Among 8 crystals that contain copper, I looked for one with a maximum zone-centre phonon frequency without LO shift of 523.49 cm⁻¹ within 10.00 cm⁻¹, calculating the maximum zone-centre phonon frequency without LO shift with AM05 in SIESTA for one candidate at a time. The following table gives the previously calculated mean nearest-neighbour distance for each candidate.

\begin{tabular}{lrr}
\hline
candidate & structure & mean nearest-neighbour distance (Å) \\
\hline
CaCuSb & P6\_3/mmc & 2.79 \\
CuI & wurtzite & 2.61 \\
NaSc2CuTe4 & P4/mmm & 2.91 \\
GaCu6Sb & Pmm2 & 2.56 \\
TlCu2Br3 & Cmcm & 2.63 \\
GaCu3N & Pm-3m & 2.13 \\
Ba2CuClO2 & R-3m & 2.31 \\
MgCuO2 & P-6m2 & 2.02 \\
\hline
\end{tabular}

I chose candidates using a trend seen in earlier results for crystals that contain copper: those with a larger mean nearest-neighbour distance mostly have a lower maximum zone-centre phonon frequency without LO shift. I started the search with NaSc2CuTe4, whose maximum zone-centre phonon frequency without LO shift came out as 246.79 cm⁻¹. Since the result is below the target, the next candidate was GaCu6Sb, with a smaller mean nearest-neighbour distance of 2.56 Å. This gave 243.34 cm⁻¹. The calculation for GaCu6Sb departs from the rule of thumb, moving away from the target. Other factors besides the mean nearest-neighbour distance evidently play a role. I proceeded with the search. With the result too low, I selected GaCu3N, which has a smaller mean nearest-neighbour distance of 2.13 Å. It yielded 530.56 cm⁻¹. This matches the target of 523.49 cm⁻¹ within the tolerance, so the search ended here after three runs.